We ask what strain along [001] under uniaxial stress brings the mean nearest-neighbour distance of RuGe (CsCl type) to 2.6087 Å, allowing a deviation of 0.0010 Å. The answer is sought through calculations with PBEsol in GPAW. Runs are possible at no settings other than -2.4, -1.2, 0, +1.2 and +2.4 %, so the question can be answered only to within the spacing of this set.

The search opens with a run at 0 %, which gives 2.5969 Å.
It is known that stretching a crystal usually moves its atoms apart. With the current value too low, this fixes the side on which the search must continue, and the run with +2.4 % returned 2.6083 Å.
This meets the target 2.6087 Å within the tolerance, which concludes the search after two runs.